Search over biaxial strain in the (110) plane for a target minimum direct gap of BaCaTi2O6 (Fm-3m)

At which biaxial strain in the (110) plane does the minimum direct gap of BaCaTi2O6 (Fm-3m) come to 1.71 eV, within 0.01 eV? Runs with PBEsol in SIESTA 5.4.2 were made to find out. Runs were possible only at the following settings: 0, +1, +2 and +3 %.

The run at 0 % came first and gave 1.78 eV.

With the first run already at the end of the available settings and its result too high, only one side was left to search. The run at +1 % followed and gave 1.71 eV.

The value lay within the tolerance, which ended the search.